## Finding the biaxial strain in the (010) plane that gives Si3GeO8 (Immm) the right maximum zone-centre phonon frequency without LO shift

To settle which biaxial strain in the (010) plane yields a maximum zone-centre phonon frequency without LO shift of 921.0 cm⁻¹ for Si3GeO8 (Immm), within 6.0 cm⁻¹, a series of r2SCAN calculations was run in the unnamed plane-wave code. Runs are available at -1.5, 0, +1.5 and +3 % and at no other settings.

A first calculation at 0 % yields 938.0 cm⁻¹. The result lies above the target. To find out which way to go, a second run is made at −1.5 %, and it gives 978.4 cm⁻¹.

Going that way made things worse, so the search switches sides and lands at +3 %, with a result of 888.6 cm⁻¹. On a linear estimate, the target lies at about +1.4 %. The nearest setting that can be used is +1.5 %, and it gives 908.5 cm⁻¹. Settings 0 % and +1.5 % sit next to each other in the available range, and the target of 921.0 cm⁻¹ falls between their results. Neither is close enough to count, however. The best that can be offered is +1.5 %, which gives 908.5 cm⁻¹, together with a linear estimate of about +0.9 % for where the target would be reached.